### Determination of the biaxial strain in the (0001) plane at which SrCN2 (R-3m) reaches a target mean nearest-neighbour distance

Target: mean nearest-neighbour distance of SrCN2 (R-3m) equal to 1.573 Å, tolerance 0.001 Å. Variable: biaxial strain in the (0001) plane. Method: PET-OMAD-S. Program: UPET 0.3.1. Runs are available only at the following settings: -1.6, -0.8, 0, +0.8 and +1.6 %.

The first run is made at 0 % and gives 1.578 Å.
As stretching a crystal usually moves its atoms apart, a value that is too high indicates on which side to continue. The next run uses −0.8 % and yields 1.576 Å.
A straight line through the last two runs reaches the target at about −2.00 %. The nearest available setting is −1.6 %, which gives 1.573 Å.
This meets the target: at −1.6 % the value is 1.573 Å. The search used three runs.

Runs, in chronological order:

```
strain (%)  mean nearest-neighbour distance (Å)
0                                         1.578
−0.8                                      1.576
−1.6                                      1.573
```